## Searching crystals that contain rubidium for a given electronic permittivity

This part of the data set asks which of 11 crystals that contain rubidium has an electronic permittivity of 5.678, within 0.100. The electronic permittivity is calculated for one candidate at a time with PBEsol in the unnamed plane-wave code. For each candidate, the band gap is already known from previous calculations. These values are listed below.

```json
[
  {"candidate": "RbIO3", "structure": "R3m", "band gap (eV)": 2.5},
  {"candidate": "RbBiF6", "structure": "R-3", "band gap (eV)": 3.1},
  {"candidate": "Rb4NbGaF12", "structure": "P-3m1", "band gap (eV)": 3.4},
  {"candidate": "RbPbBr3", "structure": "Pnma", "band gap (eV)": 2.7},
  {"candidate": "RbSbF6", "structure": "R-3", "band gap (eV)": 5.1},
  {"candidate": "Rb2KTaNb2O9", "structure": "P3m1", "band gap (eV)": 2.2},
  {"candidate": "RbKNb2O6", "structure": "R3m", "band gap (eV)": 2.3},
  {"candidate": "CsRbF2", "structure": "P4/mmm", "band gap (eV)": 5.2},
  {"candidate": "RbCdF3", "structure": "cubic perovskite", "band gap (eV)": 3.1},
  {"candidate": "ThRbCuS3", "structure": "Cmcm", "band gap (eV)": 1.9},
  {"candidate": "Cs5RbBr6", "structure": "P-3m1", "band gap (eV)": 4.3}
]
```

Among crystals that contain rubidium, earlier results suggest that the electronic permittivity mostly falls as the band gap rises. The search uses this to choose the next candidate. Cs5RbBr6 is calculated first, with a result of 2.648. To bring the result up, the search picks a crystal with a smaller band gap: ThRbCuS3 (1.9 eV). It gives 5.636. This crystal fits the search, and no further candidates are needed.